The question now is at which pressure the volume per atom of Y2Al2SiGe (Amm2) reaches 18.1 Å³, to within 0.1 Å³. I answer it with PBEsol calculations in GPAW. The runs I have available cover 0, 4, 8 and 16 GPa and nothing in between.

At 16 GPa I obtain 17.1 Å³.

The value so far is too low. Since pressure lowers the volume per atom, I move to 8 GPa, which gives 18.1 Å³. This is close enough to the target of 18.1 Å³, and the search ends after two runs.